This section looks for the biaxial strain in the (0001) plane at which the minimum direct gap of Al4GaInN6 (P3m1) comes to 1.46 eV (to within 0.01 eV). The calculations use PBEsol in VASP. Runs are possible at -0.75, 0, +0.75 and +1.5 % and at no other settings.

Starting at 0 %, we obtain 1.41 eV. That is too low, and one run does not show which way to go, so a second run is made at -0.75 %. It gives 1.36 eV. Drawing a straight line through the last two results, we expect the target at about +0.75 %. The nearest setting we can use is +0.75 %. It gives 1.46 eV. That is close enough to the target to count, and the search ends here.

Below, the runs just described are listed in the order in which they took place.

```json
[
  {"strain (%)": 0, "minimum direct gap (eV)": 1.41},
  {"strain (%)": -0.75, "minimum direct gap (eV)": 1.36},
  {"strain (%)": 0.75, "minimum direct gap (eV)": 1.46}
]
```